We want to find which of 15 crystals that contain antimony has a band gap of 0.77 eV, within 0.10 eV. We calculate the band gap for one candidate at a time with PBE in GPAW.

Each candidate comes with a known mean atomic mass, listed in the table below.

| candidate | mean atomic mass (u) |
|---|---|
| HfFe2SnSb (I4mm) | 106 |
| Cs2Na2Sb2O5 (Cm) | 58 |
| Cs3Sb (Fm-3m) | 130 |
| KSbO3 (R-3) | 42 |
| Sb2Te2Se (Pm) | 116 |
| AlIn3Sb2As2 (Cm) | 96 |
| V3Sb3N8 (Pm) | 45 |
| Li3SbTe4 (Cmmm) | 82 |
| GaInSbAs (R3m) | 95 |
| GaGeSnSb3Te8 (Pm) | 118 |
| Mg3Sb2P4 (P-43m) | 49 |
| Al12SbAsP10 (Amm2) | 35 |
| Al2GaSb3 (Cm) | 81 |
| AlB6Sb7 (Cm) | 67 |
| GeSb (rock salt) | 97 |

Earlier results show a trend for crystals that contain antimony. When their mean atomic mass is higher, their band gap is mostly smaller, so I let this guide the choice.

1. The first candidate is AlB6Sb7, and its band gap is 0.24 eV.
2. With the result below the target, we turn to a lower mean atomic mass. The candidate Mg3Sb2P4 has a mean atomic mass of 49 u and gives 0.00 eV.
3. Instead of approaching the target, the result for Mg3Sb2P4 moves away from it. So the mean atomic mass is only part of the picture, and we carry on. Since the last value is too low, the next candidate is Al12SbAsP10, with a lower mean atomic mass of 35 u. We obtain 0.92 eV.
4. The last two results suggest, by a straight line, a mean atomic mass of about 37 u for the target. Among the candidates left, KSbO3 (42 u) is nearest, and its result is 2.69 eV.
5. The result for KSbO3 moves away from the target, against the rule of thumb, so the mean atomic mass is not all that counts. We continue the search. Because the result is too high, we move to a higher mean atomic mass and choose V3Sb3N8 (45 u). Its result is 0.72 eV.

That is close enough to 0.77 eV, and the search ends with this crystal.